Which of 9 crystals that contain lutetium has a Debye temperature of 466 K, within 10 K? We answer this by calculating the Debye temperature of one candidate after another with MACE-MPA-0 in MACE.

For each candidate, the volume per atom from earlier calculations is given below.

```
candidate,structure,volume per atom (Å³)
LuY3O6,R3,14.59
Lu2Hf2O7,Fd-3m,12.70
RbLuAsI,R3m,34.55
LuY2ScO6,R3,13.73
Ce2LuYO6,Pm,14.41
La2LuAlO6,R3,14.03
LuZrN2,R-3m,12.60
LuNbSi2O8,I-4m2,11.17
LuBi2ClO4,P4/mmm,16.86
```

Among crystals that contain lutetium, a larger volume per atom mostly goes with a lower Debye temperature, according to earlier results. The search uses this trend.

1. The first candidate is RbLuAsI, with a calculated Debye temperature of 111 K.
2. This is below the target, so a crystal with a smaller volume per atom is next: LuY3O6, with 14.59 Å³. It gives 441 K.
3. Linear estimation from the last two results points to a volume per atom of about 13.08 Å³. We take Lu2Hf2O7, whose volume per atom of 12.70 Å³ is the closest available, and obtain 466 K.

This matches the target of 466 K, so the search ends with this crystal.